# The maximum zone-centre phonon frequency without LO shift across crystals that contain strontium and a match to the target

Here is how I searched 13 crystals that contain strontium for a maximum zone-centre phonon frequency without LO shift of 237 cm⁻¹, to within 30 cm⁻¹. Each candidate was calculated separately with PBEsol in SIESTA. The table below gives the mean atomic mass of each candidate, known before the search.

```
candidate          structure  mean atomic mass (u)
SrGe2              CdI2 type                    78
SrCaSn2O6             P4/mmm                    46
SrCuH3      cubic perovskite                    31
Sr2TiO4               I4/mmm                    41
Sr5AlIn4              P4/mmm                    92
Sr3LaSi8                 R32                    52
SrAuH3      cubic perovskite                    58
Sr2ZrHfO6               P4mm                    54
SrLaAlO4                I4mm                    45
SrAg2S2                P-3m1                    73
Sr2TiNbO6             P4/mmm                    41
SrLaZnSbO6             F-43m                    51
CsSrH3      cubic perovskite                    45
```

Earlier results for crystals that contain strontium show that those with a higher mean atomic mass mostly have a lower maximum zone-centre phonon frequency without LO shift, so I used that to guide my choice. I began with SrLaZnSbO6 and found a maximum zone-centre phonon frequency without LO shift of 760 cm⁻¹. The result exceeded the target, and a candidate with a higher mean atomic mass was chosen, SrGe2 at 78 u. This gave 221 cm⁻¹. That makes this the crystal I was after, matching 237 cm⁻¹ closely enough.